A formation energy of -3.22 eV/atom, within 0.10 eV/atom, is the target for a search among 11 crystals of space group P4/mmm. The calculations use SevenNet-l3i5 in SevenNet, one candidate after another.

Known values of the mean atomic mass for all candidates:

```json
[
  {"candidate": "CsLiTa2O6", "mean atomic mass (u)": 59.8},
  {"candidate": "SnPbTe2", "mean atomic mass (u)": 145.3},
  {"candidate": "RbKMg2F6", "mean atomic mass (u)": 28.7},
  {"candidate": "Sr2ZrTiO6", "mean atomic mass (u)": 41.0},
  {"candidate": "Ga2FeCo", "mean atomic mass (u)": 63.6},
  {"candidate": "LaTa2AgO7", "mean atomic mass (u)": 65.5},
  {"candidate": "La2In8Rh", "mean atomic mass (u)": 118.1},
  {"candidate": "Ca2ScNbO6", "mean atomic mass (u)": 31.4},
  {"candidate": "SrSn2PbO6", "mean atomic mass (u)": 62.8},
  {"candidate": "Sc2AlRuO6", "mean atomic mass (u)": 31.4},
  {"candidate": "YCd4SbO4", "mean atomic mass (u)": 72.4}
]
```

For crystals of space group P4/mmm, earlier results link a higher mean atomic mass to a higher formation energy in most cases. The choice of the next candidate follows this trend.

Starting with LaTa2AgO7, the result is -2.56 eV/atom.

The value is too high. With a lower mean atomic mass of 41.0 u, Sr2ZrTiO6 is next and gives -3.15 eV/atom.

The result lies within the tolerance, so this crystal is the one sought. The search took two runs.